I am searching for the share of Si replaced by Ge that brings the lattice parameter a of ZrHfCo4Si4 (Cmmm) to 5.389 Å, within 0.007 Å. Each run is a PBE calculation in SIESTA. I can only run the calculations at 0, 25, 50, 75 and 100 %.

At 100 % the result is 5.429 Å.
My starting point was already at the end of the range, and the result there was too high. That leaves only one direction to go, so the next run was 75 %, which gave 5.392 Å.
This is within tolerance, so the search ends after two runs.